### Search over biaxial strain in the (001) plane for a wanted static permittivity of Y2ScInN4 (Cm)

The biaxial strain in the (001) plane at which the static permittivity of Y2ScInN4 (Cm) reaches 50.0, within 1.0, was determined by calculations with r2SCAN in the unnamed code. Only -2, -1, 0, +1 and +2 % are available as settings for these runs.

The first run, at 0 %, gave 55.2. Too high a value was obtained, and one run does not show which way to go. A second run at +2 % gave 73.6.

By a linear estimate through the last two runs, about −0.6 % would be needed. At −1 %, the nearest setting available, 49.6 was obtained. This lies within the tolerance, and the search was stopped after three runs.

All runs described above are listed below in the order in which they were made.

| strain (%) | static relative permittivity |
|---|---|
| 0 | 55.2 |
| 2 | 73.6 |
| −1 | 49.6 |